One of 13 films that contain gallium is wanted whose ionisation energy is 5.27 eV within 0.05 eV. The ionisation energy comes from PBE runs in GPAW 26.7.0, one crystal per run. All crystal structures had been relaxed with r2SCAN before these calculations.

The band gap of each candidate is known from earlier calculations:

| candidate | crystal structure | film | band gap (eV) |
|---|---|---|---|
| Ga3Sb2P(010) | Imm2 | 18.7 Å | 0.3 |
| Ga3Sb2As(010) | Imm2 | 6.3 Å | 0.1 |
| AlGa3P2N2(010) | Cm | 8.8 Å | 1.4 |
| Al2GaAs3(11-20) | P3m1 | 8.0 Å | 1.2 |
| AlGa2SbAs2(100) | I-4m2 | 8.2 Å | 0.8 |
| AlGa2N3(100) | Imm2 | 4.7 Å | 1.4 |
| GaAlSb2(010) | Pmc2_1 | 22.5 Å | 0.6 |
| AlGaInAs3(11-20) | P3m1 | 8.2 Å | 1.2 |
| GaP(110) | zinc blende | 13.6 Å | 1.0 |
| Al2GaSb2As(010) | Imm2 | 6.4 Å | 0.2 |
| Al4GaAs5(010) | Cm | 4.0 Å | 1.9 |
| AlGaIn2P4(010) | Cm | 4.0 Å | 2.0 |
| GaN(110) | zinc blende | 9.5 Å | 1.7 |

Earlier results for films that contain gallium show that those with a larger band gap mostly have a higher ionisation energy. This guides the choice of candidates.

First run: GaAlSb2(010), giving 4.42 eV. Too low, so next comes a crystal with a larger band gap: Al4GaAs5(010), at 1.9 eV. It gives 5.58 eV. A straight line through the last two results puts the target at a band gap of about 1.6 eV. Nearest among the rest is GaN(110) (1.7 eV), which gives 5.74 eV. The result for GaN(110) moved away from the target, against the rule of thumb, so the band gap is not all that matters. Since that is too high, GaP(110), with a smaller band gap of 1.0 eV, is next. Result: 5.27 eV. It meets the target 5.27 eV, and the search ends with this crystal.